Finding the share of Li replaced by Na that gives Li2O (antifluorite) the wanted mean nearest-neighbour distance

We want the share of Li replaced by Na at which Li2O (antifluorite) has a mean nearest-neighbour distance of 1.975 Å, within 0.020 Å. The calculations for this are done with PBEsol in Quantum ESPRESSO. Only the settings 0, 25, 62.5, 87.5 and 100 % can be used for the runs, so we have to pick from this list.

The first run, at 100 %, gives 2.399 Å. Here is what we know so far: the first run used the end of the range, and its value is too high. The remaining settings all lie on one side of it. Trying 87.5 % next, we get 2.333 Å. The linear estimate from the last two runs is about 20 %. The closest setting we can use is 25 %, which gives 2.132 Å. That was the right direction, but we are still short of the target. Going on to 0 % gives 1.984 Å. That is close enough to the target of 1.975 Å, so the search stops here after four runs.